## Finding the biaxial strain in the (0001) plane that gives ZnCoTeO (R3m) a chosen volume per atom

The goal here is to find the biaxial strain in the (0001) plane at which ZnCoTeO (R3m) has a volume per atom of 17.100 Å³, within 0.010 Å³. We answer this with PBE, using CP2K 2026.2. You may choose only among -0.5, 0, +0.5 and +1 %, since no other settings can be run.

A first calculation at +1 % yields 17.355 Å³. To correct a value that is too high, we use the fact that stretching a crystal usually gives it more volume. This leads to +0.5 %, and the run gives 17.269 Å³. Following a straight line through the last two points, the target should lie near -0.48 %. So the next run is at -0.5 %, the closest setting, and gives 17.097 Å³. With this result close enough to 17.100 Å³, the search ends after three runs.